I want the biaxial strain in the (0001) plane that brings the density of AlGa2As3 (P3m1) to 4.533 g/cm³, within 0.020 g/cm³, and I find it through PBEsol calculations in VASP. In this workflow I am limited to the settings -1.5, 0, +1.5 and +3 %.

The first run, at +1.5 %, gives 4.649 g/cm³.

The value so far is too high. Since stretching a crystal usually lowers its density, I moved to +3 %, which gave 4.546 g/cm³.

The value is within the tolerance, which completes the search in two runs.